Target: a mean nearest-neighbour distance of 2.8791 Å, within 0.0200 Å, among 10 crystals of space group Pnnm. Candidates are calculated sequentially with MACE-MPA-0 in MACE 0.3.16.

For all candidates, the mean atomic mass is available in advance:

```
candidate  mean atomic mass (u)
NiSb2                     100.7
InTe                      121.2
PdBi2                     174.8
CoTe2                     104.7
RuB4                       28.9
FeAs2                      68.6
RuSb2                     114.9
CoPdSn2                   100.7
InS                        73.4
InSe                       96.9
```

Earlier results for crystals of space group Pnnm show that those with a higher mean atomic mass mostly have a larger mean nearest-neighbour distance, and this guides the choice of the next candidate. We begin with NiSb2, which gives 2.5664 Å. Since the value is too low, InTe is tried next because of its higher mean atomic mass of 121.2 u. Its result is 2.8750 Å. This crystal meets the target of 2.8791 Å, which concludes the search after two runs.